Calculations with PET-OMAD-S in UPET 0.3.1 are used to find at which biaxial strain in the (001) plane the volume per atom of Mo2N (I4_1/amd) comes to 12.078 Å³, within 0.020 Å³. Runs could be performed at 0, +1.2, +2.4 and +3.6 % and at no other settings.

The search begins at 0 %, which gives 11.767 Å³.

Here the value was too low, and stretching a crystal usually gives it more volume. The next setting chosen on that basis was +1.2 %, giving 11.915 Å³.

On a straight line through the two latest results, the target falls at about +2.5 %, and the run at +2.4 %, the nearest available setting, gives 12.084 Å³.

That result is within the tolerance, and no further runs were needed.

For reference, the following table gathers every run described above in the sequence in which it was made.

| strain (%) | volume per atom (Å³) |
|---|---|
| 0 | 11.767 |
| 1.2 | 11.915 |
| 2.4 | 12.084 |